**Setting the density of ZnCu2GeSe4 (I-42m) by means of the biaxial strain in the (100) plane**

This section determines the biaxial strain in the (100) plane at which ZnCu2GeSe4 (I-42m) has a density of 5.502 g/cm³, to within 0.009 g/cm³, using r2SCAN calculations in GPAW. I could run the calculations only at the following settings: -1, 0, +1 and +2 %.

At +2 %, the first calculation yielded 5.445 g/cm³.

It is known that stretching a crystal usually lowers its density. Because the current value was too low, this pointed to 0 % as the next setting, and the run there gave 5.529 g/cm³.

According to a linear estimate, the target lies at about +0.6 %. The run at +1 %, as close to this as the settings allow, gave 5.486 g/cm³.

This search found no suitable setting. For the neighbouring settings 0 % and +1 %, the results lie on either side of 5.502 g/cm³, each outside the tolerance. I take +1 %, at 5.486 g/cm³, as the closest, and linear interpolation suggests about +0.6 %.